At which biaxial strain in the (100) plane does the mean nearest-neighbour distance of Al2Ga4P3N3 (Cm) come to 2.0362 Å, to within 0.0010 Å? Calculations with PBEsol in VASP are used to answer this. Calculations are available only at the following settings: -4.5, -3, -1.5 and 0 %.

The search begins at 0 %, where the result is 2.0625 Å. So far the result is too high. It is known that stretching a crystal usually moves its atoms apart. The search therefore moves to -1.5 %, which yields 2.0550 Å.

Linear estimation from the two latest results suggests a setting of about -5.3 %. The nearest one available, -4.5 %, returns 2.0362 Å. This lies within the tolerance around the target of 2.0362 Å, and the search ends after three runs.